This section looks for the share of Pd replaced by Ag at which the density of MgPdSb (half-Heusler) comes to 6.201 g/cm³ (to within 0.030 g/cm³). The calculations use PBEsol in ABINIT. Runs are possible at 0, 25, 50, 75 and 100 % and at no other settings.

Starting at 50 %, we obtain 6.514 g/cm³. That is too high, and one run does not show which way to go, so a second run is made at 0 %. It gives 6.800 g/cm³.

The last step led away from the target, so we change direction and run at 100 %. The result is 6.210 g/cm³. The result falls within the tolerance, so no further runs are needed. In all, three runs were made.

The table below lists every run described above, in the order in which it was carried out.

```
share replaced (%)  density (g/cm³)
50                            6.514
0                             6.800
100                           6.210
```